Target maximum zone-centre phonon frequency without LO shift of LaH2 (fluorite): search over the biaxial strain in the (001) plane

We search for the biaxial strain in the (001) plane that gives LaH2 (fluorite) a maximum zone-centre phonon frequency without LO shift of 976 cm⁻¹ within 1 cm⁻¹. The maximum zone-centre phonon frequency without LO shift is calculated with LDA in VASP. Only the settings 0, +1, +2 and +3 % are available for calculation.

Starting at 0 %, the result is 981 cm⁻¹.
At the starting setting, which lies at one end of the range, the value came out too high. All remaining candidates lie on one side of this setting. Of these, +2 % was run next. Its result is 969 cm⁻¹.
A straight line through the last two runs reaches the target at about +0.8 %. The nearest available setting is +1 %, which gives 976 cm⁻¹.
The target is met within the tolerance. The search ends with this run.